For HfNb3O8 (Immm), the task is to tune the biaxial strain in the (001) plane until the density is 6.94 g/cm³, within 0.01 g/cm³. Each setting is calculated with r2SCAN in VASP 6.6.1. The setup allows runs at -2.4, -1.6, -0.8 and 0 % only, and nothing in between.

At 0 %, the starting point, the result is 6.76 g/cm³. Our current value was too low. Physics helps here: stretching a crystal usually lowers its density. That fixes the side of the next setting, -1.6 %, and the run there gave 6.94 g/cm³. That result falls inside the tolerance, and the search ends after two runs.